This section looks for the biaxial strain in the (0001) plane at which Sb2Te2Se (R-3m) has an in-plane stress of 0.61 GPa. A deviation of 0.10 GPa is allowed. The calculations use r2SCAN+D3(BJ) in VASP. We were limited to runs at -1.6, -0.8, +0.8 and +1.6 %.

A first run is made at -1.6 %. It gives -1.44 GPa.

So far the result is too low. Since more stretching needs more tensile stress, the next setting should be -0.8 %. The run with -0.8 % gives -0.70 GPa.

I drew a straight line through the last two results. It meets the target at about +0.62 %. The nearest setting is +0.8 %, which gives 0.67 GPa.

This result is within the tolerance of the target. The search ends here.

The next table summarizes the runs. Each row is one run, in the order it was made.

| strain (%) | in-plane stress (GPa) |
|---|---|
| -1.6 | -1.44 |
| -0.8 | -0.70 |
| 0.8 | 0.67 |